Which of 8 crystals of four elements has a Young's modulus of 171 GPa, within 9 GPa? To answer this, I calculated the Young's modulus of one candidate after another with r2SCAN in the unnamed plane-wave code.

For reference, the candidates and their volume per atom, known from earlier calculations, are:

| candidate | structure | volume per atom (Å³) |
|---|---|---|
| BaSrAsCl | P4/mmm | 33.0 |
| Li2CdSiTe4 | I-4 | 31.1 |
| HfTaNb2C4 | P4/mmm | 11.5 |
| TaAlWMo | F-43m | 16.0 |
| Ta2SeSN2 | P4mm | 13.4 |
| SiGePb2O8 | Cmm2 | 11.0 |
| Y2ScInN4 | R-3m | 13.3 |
| Ga2InSbAs2 | P3m1 | 26.7 |

I picked the next candidate using a trend seen in earlier results for crystals of four elements, where those with a larger volume per atom mostly have a lower Young's modulus.

1. The first candidate is Ga2InSbAs2, whose Young's modulus comes out as 86 GPa.
2. Since the result falls short of the target, the next candidate has a smaller volume per atom. I took TaAlWMo (16.0 Å³) and obtained 112 GPa.
3. Because this is too low, I picked Y2ScInN4 next, with a smaller volume per atom (13.3 Å³). The calculation yields 277 GPa.
4. From a linear estimate based on the last two results, the target corresponds to a volume per atom near 15.0 Å³. The closest remaining candidate is Ta2SeSN2, with 13.4 Å³. Its result is 176 GPa.

This crystal is therefore the one I was looking for.